**Matching a target mean nearest-neighbour distance within a set of crystals that contain tin**

In this exercise, we search 15 crystals that contain tin for one with a mean nearest-neighbour distance of 2.677 Å, to within 0.050 Å. Each candidate is calculated separately with revTPSS in VASP. We already know the mean atomic mass of all candidates. They are listed below.

```
candidate   structure  mean atomic mass (u)
SiGeSn2          Pmm2                    85
GeSn         wurtzite                    96
HfSnPb2O6      P4/mmm                    81
Sr2TiSnO6      P4/mmm                    44
HfSnO4         I4_1/a                    60
Sn3Te2S         P-3m1                   107
ZnCdSnO3         Pmm2                    57
GeSnTeS           R3m                    88
Si4GeSn3         Cmm2                    68
InSn             C2/m                   117
CdSnAs2         P-4m2                    95
CaSn3      Cu3Au type                    99
Hf2SiSnO8       I-4m2                    53
Ni2Sn        P6_3/mmc                    79
Si2GeSn          P3m1                    62
```

To choose the next candidate, we use a trend seen in earlier results for crystals that contain tin: those with a higher mean atomic mass mostly have a larger mean nearest-neighbour distance.

We start with Hf2SiSnO8. Its mean nearest-neighbour distance is 1.851 Å. The result is below the target. We therefore pick a crystal with a higher mean atomic mass, GeSn (96 u), and get 2.653 Å. That meets the target of 2.677 Å within the tolerance, so this is the crystal we wanted.